Among 9 films with (110) faces, the aim is to find a crystal with an electron affinity of 1.375 eV, within 0.090 eV. Each candidate is calculated in turn, using HSE06+D3(BJ) in VASP 6.6.1. The geometries entering the workflow had already been relaxed using r2SCAN, not the method of the property calculations.

The following table gives the band gap of the candidates, taken from calculations made earlier.

| candidate | crystal structure | film | band gap (eV) |
|---|---|---|---|
| BeSnAs2(110) | I-42d | 15.8 Å | 0.96 |
| LiGe2N3(110) | Cmc2_1 | 9.6 Å | 3.79 |
| CdSnAs2(110) | I-42d | 8.7 Å | 1.25 |
| RbKIBr(110) | P4/mmm | 3.5 Å | 4.94 |
| Ca2AuN(110) | Cmcm | 10.3 Å | 0.26 |
| InAs(110) | zinc blende | 12.9 Å | 1.20 |
| CdGeAs2(110) | I-42d | 6.3 Å | 1.05 |
| CdO(110) | zinc blende | 5.4 Å | 1.92 |
| MgO(110) | zinc blende | 21.2 Å | 4.51 |

Earlier results for films with (110) faces indicate that a larger band gap mostly goes with a smaller electron affinity, and the workflow uses this to choose among the candidates.

For BeSnAs2(110), the first crystal calculated, the electron affinity is 4.317 eV. Since the result lies above the target, a crystal with a larger band gap is taken next: RbKIBr(110), at 4.94 eV, which gives 1.432 eV. With this value the crystal meets the requirement, and no further candidates need to be calculated.